We look for a crystal with a mean nearest-neighbour distance of 2.596 Å, within 0.040 Å, among 10 crystals of space group R3m. Each candidate is calculated separately with r2SCAN+D3(BJ), using VASP 6.6.1. The following table lists the candidates together with their known mean atomic mass.

```
candidate	mean atomic mass (u)
ReMoS4	68.4
InBi3Se6	121.6
ZnSnN2	53.0
SiP	29.5
InBBiAs	102.4
InBPN	42.7
AlGa2InSb4	96.0
SiGeSn2	84.5
BiSbSe3	113.5
CSO	20.0
```

Among crystals of space group R3m, a higher mean atomic mass has mostly gone together with a larger mean nearest-neighbour distance in earlier results, and the search uses this as a guide.

The search starts with ReMoS4. Its calculated mean nearest-neighbour distance is 2.394 Å.

To raise the value toward the target, we move to a higher mean atomic mass with SiGeSn2, whose mean atomic mass is 84.5 u. Its result is 2.586 Å.

This crystal is therefore the one that was looked for, and the search ends here.